I want to find the shear strain between [110] and [001] at which AlBP2 (P-4m2) has a minimum optical phonon frequency of 200.9 cm⁻¹, within 0.2 cm⁻¹. For this, I run PET-OMat-S calculations in UPET. The set of settings I can compute is fixed to 0, +1.5, +3 and +4.5 %, and no other setting can be checked.

My first calculation is at +1.5 %, with a result of 200.5 cm⁻¹. The result falls short of the target. To see which way to move, I make a second run at +4.5 %, which gives 191.8 cm⁻¹. I reverse the direction and run at 0 %. It yields 201.5 cm⁻¹. I stop here with no setting inside the tolerance. The results for the adjacent settings 0 % and +1.5 % lie on either side of 200.9 cm⁻¹. Of these, +1.5 % comes closer, at 200.5 cm⁻¹. Interpolating linearly between them, I would expect the target at about +0.9 %.